Identification of a crystal with a given maximum zone-centre phonon frequency without LO shift from among crystals that contain germanium

Using PBEsol in GPAW 26.7.0, the maximum zone-centre phonon frequency without LO shift is calculated for one candidate after another, in order to find which of 11 crystals that contain germanium reaches 189.83 cm⁻¹ within 10.00 cm⁻¹.

The values of mean nearest-neighbour distance from earlier calculations are collected in the following table.

```json
[
  {"candidate": "Ba3Ge2", "structure": "P4_32_12", "mean nearest-neighbour distance (Å)": 3.06},
  {"candidate": "SiGe2Pb", "structure": "Pmm2", "mean nearest-neighbour distance (Å)": 2.52},
  {"candidate": "SrAuGe3", "structure": "I4mm", "mean nearest-neighbour distance (Å)": 2.73},
  {"candidate": "PtGe", "structure": "zinc blende", "mean nearest-neighbour distance (Å)": 2.40},
  {"candidate": "SrAlGe", "structure": "P-6m2", "mean nearest-neighbour distance (Å)": 2.79},
  {"candidate": "W2Si3Ge", "structure": "Amm2", "mean nearest-neighbour distance (Å)": 2.61},
  {"candidate": "KGeI2Br", "structure": "P4/mmm", "mean nearest-neighbour distance (Å)": 3.04},
  {"candidate": "Si4Ge2SnC3", "structure": "P3m1", "mean nearest-neighbour distance (Å)": 2.01},
  {"candidate": "Si5Ge", "structure": "P2/m", "mean nearest-neighbour distance (Å)": 2.36},
  {"candidate": "GaGe", "structure": "zinc blende", "mean nearest-neighbour distance (Å)": 2.48},
  {"candidate": "CoWSi2Ge2", "structure": "P4/mmm", "mean nearest-neighbour distance (Å)": 2.51}
]
```

The choice is guided by earlier results for crystals that contain germanium: where the mean nearest-neighbour distance is larger, the maximum zone-centre phonon frequency without LO shift mostly takes a smaller value.

Starting with GaGe, the calculated maximum zone-centre phonon frequency without LO shift is 200.94 cm⁻¹. The result lies above the target. The next choice is therefore CoWSi2Ge2, whose mean nearest-neighbour distance of 2.51 Å is larger. Its result is 384.33 cm⁻¹. For CoWSi2Ge2, the result moved in the wrong direction, which shows that the mean nearest-neighbour distance is not the sole guide. The search is continued. To lower the result, the search moves to a larger mean nearest-neighbour distance: SrAlGe, with 2.79 Å, gives 356.82 cm⁻¹. The value is too high. Taking Ba3Ge2 next, whose mean nearest-neighbour distance is 3.06 Å and thus larger, gives 190.51 cm⁻¹. The result matches the target of 189.83 cm⁻¹ within the tolerance, so this crystal is the one looked for, found after four runs.